How the volume per atom of CsOs2O6 (Fd-3m) responds to strain along [001] under uniaxial stress

The target is a volume per atom of 15.225 Å³ for CsOs2O6 (Fd-3m), with a tolerance of 0.010 Å³. The setting varied is the strain along [001] under uniaxial stress. Each run uses PBE in VASP. Only the settings 0, +1, +2 and +3 % were available for the runs.

We begin at 0 %. The result is 15.083 Å³. The value obtained so far is too low. Since stretching a crystal usually gives it more volume, the search moves to +2 %. This run gives 15.223 Å³. The result falls within the tolerance. In total, the search took two runs.